The goal here is to find the pressure at which AlH3 (R-3c) has a mean nearest-neighbour distance of 1.6569 Å, within 0.0030 Å. We answer this with LDA, using GPAW. You may choose only among 0, 5, 10, 15 and 20 GPa, since no other settings can be run.

As a starting point, we take 0 GPa. The result is 1.7144 Å. We know that pressure usually brings the atoms closer together. With the current value too high, this points to 5 GPa as the next setting, which gives 1.6961 Å. If we draw a straight line through the last two results, it meets the target at roughly 15.7 GPa. We use the closest setting, 15 GPa, and obtain 1.6681 Å. Following a straight line through the last two points, the target should lie near 19.0 GPa. So the next run is at 20 GPa, the closest setting, and gives 1.6567 Å. This is within the tolerance, so the search ends after four runs.